**Determination of the share of Y replaced by Sc at which YPtSb (half-Heusler) attains a specified density**

Calculations with PBEsol in Quantum ESPRESSO are used to establish the share of Y replaced by Sc that gives YPtSb (half-Heusler) a density of 9.70 g/cm³, to within 0.01 g/cm³. The available settings are restricted to 0, 25, 50, 75 and 100 %.

The initial run is carried out at 25 % and gives 9.67 g/cm³. This is too low. Since one run does not show which direction to take, a second run is made at 0 %, giving 9.70 g/cm³. The target of 9.70 g/cm³ is thus reached within the tolerance, and the search ends here.